# Worked example: which pressure yields the wanted lattice parameter c for Al2Ga6Te3Se3S2 (Pm)

Our target is a lattice parameter c of 15.757 Å for Al2Ga6Te3Se3S2 (Pm), with a tolerance of 0.050 Å. The quantity to vary is the pressure. Calculations are done with PBE+D3(BJ) in GPAW. Only the settings 0, 1.5, 3, 4.5 and 6 GPa are available for the calculations.

We begin at 0 GPa. The result is 16.150 Å.

We have a value that is too high. It is known that pressure usually shortens the lattice parameters. That points the search toward 1.5 GPa. With 1.5 GPa we obtain 15.724 Å. This is within the tolerance. The search ends here.